This search looked for the share of S replaced by Se that brought the longitudinal speed of sound of NaInS2 (R-3m) to 4.003 km/s, with a tolerance of 0.050 km/s, using PBEsol in VASP. Only the settings 0, 25, 75 and 100 % were available for the runs.

At 100 %, the first run gave 3.829 km/s.
A value that was too low came from the first run, which had used the setting at the end of the range. The search therefore continued with 75 % on the only side left, and this run gave 4.010 km/s.
The result lay close enough to the target of 4.003 km/s, so the search stopped here.
Interpolated between the runs, the setting for exactly 4.003 km/s was about 76.0 %.